Calculations with PBEsol in VASP 6.6.1 are used to answer one question: at which share of Cu replaced by Ag does CuPSe (Pnma) reach a formation energy of −0.14 eV/atom, within 0.01 eV/atom? Only a fixed set of settings can be run: 0, 25, 50, 75 and 100 %.

The first run, at 100 %, gives −0.03 eV/atom. The first setting tried was the outermost one available. The value it produced was too high. Only one direction is left open. The next run uses 75 % and returns −0.05 eV/atom. The last step went the right way but not far enough. The next run goes further, to 50 %, and gives −0.07 eV/atom. That step brought us closer but did not reach the target. We go on to 25 % and obtain −0.10 eV/atom. The change helped, yet the target is still ahead. The next run, at 0 %, yields −0.14 eV/atom. The result lies within the tolerance, so no further runs are needed.